The question here is which pressure gives Zr3Al3C5 (P6_3/mmc) a lattice parameter a of 3.307 Å, to within 0.001 Å. Calculations with PBEsol, run in VASP, are used to answer it. The possible settings for a run are limited to 0, 1.5, 3, 4.5 and 6 GPa, so the answer has to be found among these values.

We begin at 0 GPa, which yields 3.335 Å.

So far the result is too high. It is known that pressure usually shortens the lattice parameters. The search therefore continues with 1.5 GPa, and the calculation returns 3.328 Å.

A linear estimate from the last two points puts the target near 6.0 GPa, so the run is made at 6 GPa, the closest setting available, and gives 3.307 Å.

That is within the tolerance, and no further run is needed.